Among 15 crystals of space group P3m1, we look for a density of 4.777 g/cm³, within 0.200 g/cm³, by computing one candidate at a time with LDA in VASP 6.6.1. For every candidate, the mean atomic mass is already known and appears in the table below.

```
candidate     mean atomic mass (u)
In6Sb5As                     114.4
Ni2PdPtSi2                    79.2
SiSn2                         88.5
AlGa2As3                      65.2
HfMoCO                        75.6
AlB2P3                        23.6
HfC                           95.3
ZnCdSe2                       83.9
YCoTeSe                       88.6
TaNbGe                       115.5
Al2Ga4Sb3As3                  76.9
AgSbSe2                       96.9
NiPdRuSi6                     48.3
ZnSiN2                        30.4
YGaBiN3                       68.3
```

The choice follows a trend from earlier results: among crystals of space group P3m1, a higher mean atomic mass mostly comes with a higher density.

Our first calculation, for ZnCdSe2, gives 5.707 g/cm³. The value exceeds the target. We therefore choose Al2Ga4Sb3As3, whose mean atomic mass is lower at 76.9 u, and obtain 5.089 g/cm³. A linear estimate from the last two results places the target near a mean atomic mass of 73.4 u. The nearest remaining candidate, HfMoCO with 75.6 u, yields 11.472 g/cm³. The rule of thumb fails for HfMoCO, whose result lies further from the target. The mean atomic mass alone thus does not determine the result, and we continue. A lower mean atomic mass should lower the result, so we calculate AlB2P3, with 23.6 u, and find 2.809 g/cm³. A straight line through the last two results puts the target at a mean atomic mass of about 35.4 u. Of the remaining candidates, ZnSiN2 comes closest (30.4 u) and gives 4.937 g/cm³. The crystal thus meets the target of 4.777 g/cm³, and no further candidate is needed.